The lattice parameter b of Pb3SeO6 (Cmcm) should reach 11.7391 Å within 0.0500 Å. The pressure is varied to find the point. Method: r2SCAN+rVV10, program: the unnamed code. The available settings are 0, 1.5, 3 and 6 GPa. No others can be run.

First setting 0 GPa. The value comes out as 12.0631 Å.

The value so far is too high. It is known that pressure usually shortens the lattice parameters. So the next setting is 1.5 GPa. It gives 11.7498 Å.

The value is within the tolerance. The target was 11.7391 Å. Runs made: two runs.